## Search among crystals that contain molybdenum for a target elastic constant C12

The question addressed was which of 12 crystals that contain molybdenum would have an elastic constant C12 of 229.01 GPa with a tolerance of 7.00 GPa. Calculations with LDA in GPAW were performed on one candidate at a time.

Earlier calculations had already provided the formation energy for each candidate, as shown below.

| candidate | structure | formation energy (eV/atom) |
|---|---|---|
| WMoS4 | P-6m2 | -1.0760 |
| TaW2Mo | F-43m | -0.1171 |
| WMoTe4 | P-6m2 | -0.2164 |
| AgMo3 | Cu3Au type | 0.3513 |
| TaRuWMo | F-43m | -0.0812 |
| CaMoS4 | I4_1/a | -0.9883 |
| MoTeSe | P-6m2 | -0.4995 |
| MoSi2 | P6_222 | -0.5518 |
| TaMoC2 | P-6m2 | -0.2587 |
| WMo | CsCl type | -0.0143 |
| NbMo3 | P4/mmm | -0.0898 |
| TaMoC2 | P-3m1 | -0.1306 |

Earlier work on crystals that contain molybdenum had shown a general tendency for a higher formation energy to accompany a higher elastic constant C12, and the search followed this tendency.

The first candidate was TaMoC2 (P-3m1), whose elastic constant C12 came out as 159.35 GPa. As the value fell short of the target, the next candidate was AgMo3, whose formation energy was higher at 0.3513 eV/atom. The result was 224.22 GPa. This crystal satisfied the requirement of 229.01 GPa, and the search closed after two runs.